## Determination of the biaxial strain in the (001) plane at which ScCu2 (I4/mmm) attains a target strain normal to the plane

The question addressed was at which biaxial strain in the (001) plane the strain normal to the plane of ScCu2 (I4/mmm) attains 0.8 %, within 0.2 %. It was answered by PBE calculations performed with VASP. Runs are available at -1.6, -0.8, +0.8 and +1.6 % only.

The starting point was -1.6 %, for which 1.6 % was found.
A value that is too high has been obtained up to this point. Since a crystal that is stretched in a plane usually gets thinner across it, the setting -0.8 % is selected next, and the result is 0.8 %.
This lies within the tolerance, and the search is ended.